To see where the mean nearest-neighbour distance of AlBAsN (P-6m2) comes to 1.822 Å within 0.002 Å, I varied the share of As replaced by P and calculated each case with PBE+D3(BJ) in the unnamed code. The settings available to me are 0, 25, 50, 75 and 100 %, and nothing in between.

I started at 75 % and got 1.829 Å. Since the value was too high and one run says nothing about the direction, I checked 50 % too and found 1.836 Å. A linear estimate from the two latest runs gives about 100 %. The nearest available setting is 100 %, and there the result was 1.823 Å. That meets the target: at 100 % the value is 1.823 Å. It took three runs in all.